Which of 11 crystals that contain silicon has a density of states near the Fermi level of 0.24 states/eV per atom, within 0.02 states/eV per atom? The density of states near the Fermi level is calculated for one candidate at a time with PBE+D3 in CP2K. Known values of volume per atom, from earlier calculations, are collected in the table below for all candidates.

```
candidate   structure  volume per atom (Å³)
SiC         rock salt                 8.210
Si2GeC            R3m                16.012
SrAuSi3          I4mm                19.057
LiSiGe            R3m                18.492
SnGeSiC          Pmm2                18.422
Si2Ge3C          Imm2                18.151
SiC              Pmma                10.610
Ag2SiPbO4        Pmmm                12.876
La6ZnSiC2      P4/mmm                27.169
La2CuAgSi2      P-6m2                22.235
GeSiC2           C2/m                11.281
```

Since earlier results for crystals that contain silicon show a higher density of states near the Fermi level mostly where the volume per atom is larger, the candidates are chosen with this in mind.

First comes Si2Ge3C, whose density of states near the Fermi level comes out as 0.07 states/eV per atom.

Too low. Moving to a larger volume per atom, the next choice is La2CuAgSi2 (22.235 Å³), which yields 0.63 states/eV per atom.

The last two results, joined by a straight line, point to a volume per atom of about 19.391 Å³. Taking SrAuSi3 (19.057 Å³), the closest remaining, gives 0.25 states/eV per atom.

The target of 0.24 states/eV per atom is met within the tolerance by this crystal, and no further candidates are needed.